I looked for a crystal among 10 crystals of four elements whose mean nearest-neighbour distance is 2.0263 Å, allowing 0.0300 Å either way, using LDA in VASP 6.6.1 on one candidate at a time.

For each candidate the table gives the known mean atomic mass.

| candidate | mean atomic mass (u) |
|---|---|
| CoPdRu2Si2 (P-6m2) | 70.6 |
| La2TiNbO7 (Ama2) | 48.2 |
| MnFeNi4Pt2 (Pmmm) | 92.0 |
| Ti2TaPd3Ge3 (Amm2) | 90.4 |
| SrNb2SnO6 (P4/mmm) | 48.8 |
| BaMn2BiSb (P3m1) | 115.6 |
| HfNbW2N4 (P3m1) | 86.9 |
| Os2P2NF (Pc) | 79.2 |
| TaNbCN (Pmm2) | 75.0 |
| AgAu3PtIr (P4mm) | 181.0 |

The choice is guided by earlier results for crystals of four elements, where a higher mean atomic mass has mostly come with a larger mean nearest-neighbour distance.

1. The first run, on Ti2TaPd3Ge3, gives 2.5202 Å.
2. Too high, so I move to a lower mean atomic mass and pick La2TiNbO7 (48.2 u). The result is 2.0279 Å.

So this is the one, found after two runs.